The biaxial strain in the (0001) plane required for a set band gap in Mg5Zn3O8 (R3m)

For Mg5Zn3O8 (R3m), the band gap depends on the biaxial strain in the (0001) plane. Using AM05 in SIESTA, we search for the biaxial strain in the (0001) plane that gives 1.916 eV, within 0.005 eV. The geometries used here come from an earlier relaxation with PBE. Consider only -1, -0.5, 0, +0.5 and +1 %, since runs at any other setting are not possible here.

The first run, at 0 %, gives 1.880 eV. Too low. To learn which way to move, a second run follows at -0.5 %, giving 1.905 eV. The value moved toward the target but did not reach it, so we continue to -1 %. The result is 1.929 eV. The settings -1 % and -0.5 % are neighbours, and the target 1.916 eV lies between their results, but neither result is within the tolerance. The closer of the two is -0.5 %, with 1.905 eV. Linear interpolation between the two results reaches the target at about -0.73 %.

The complete sequence of runs is summarized below.

| strain (%) | band gap (eV) |
|---|---|
| 0 | 1.880 |
| -0.5 | 1.905 |
| -1 | 1.929 |